The task is to bring the Fermi velocity of TaNbC2 (P4/mmm) to 8.931 ×10⁵ m/s, within 0.020 ×10⁵ m/s, by changing the biaxial strain in the (110) plane. Each run is a PBE calculation in CP2K. We did not relax the structures again. They had been relaxed with PBEsol before. The choice is limited to -1.5, -0.75, 0, +0.75 and +1.5 %. A run at a setting in between is not possible.

At 0 %, the first run gives 8.761 ×10⁵ m/s. The result is too low, and one run cannot tell us which way to move. At -0.75 % we get 8.841 ×10⁵ m/s.

A linear estimate puts the target at about -1.59 %. We choose the nearest setting, -1.5 %. The run gives 8.921 ×10⁵ m/s. It is within the tolerance. So three runs were enough to reach the target.